This entry records a search for the pressure at which Ta2MoO8 (Cmm2) attains a minimum direct gap of 1.663 eV to within 0.009 eV, using PBEsol in VASP. Calculations for this entry are available only at 0, 5, 10 and 15 GPa.

The search begins at 15 GPa, where the result is 1.781 eV. Too high at the extreme setting, so the next run moves inward. At 5 GPa the result is 1.669 eV. The value is close enough to the target of 1.663 eV, which ends the search after two runs.